The band gap of 11 crystals of space group C2 is calculated one by one with PW91 in VASP 6.6.1 until one comes within 0.10 eV of 2.90 eV. The crystal structures had been relaxed with PBEsol before these calculations. Each candidate's mean atomic mass is known beforehand and is shown in the following table.

```
candidate    mean atomic mass (u)
SiGeSn2O8                      39
LiAgP2S6                       37
Na4TiSnO6                      30
InTlTe5                       137
TaNb3P4                        73
In2Au2S3O3                     77
Na8Ti3SnO12                    27
Ga3In4As7                      85
Al2GaIn4As7                    79
Na8TiSn3O12                    32
Al3In4As7                      76
```

Since earlier results for crystals of space group C2 show that those with a higher mean atomic mass mostly have a smaller band gap, the mean atomic mass of each candidate offered a guide to where its band gap would lie. The search starts with Na4TiSnO6, which gives a band gap of 3.05 eV. The result lies above the target. The next candidate therefore has a higher mean atomic mass: LiAgP2S6, at 37 u, which gives 1.21 eV. According to a straight line through the last two results, a mean atomic mass of about 31 u should meet the target. The closest of the remaining crystals is Na8TiSn3O12, with 32 u, which gives 2.90 eV. The search ends here, as this crystal is the one that was looked for.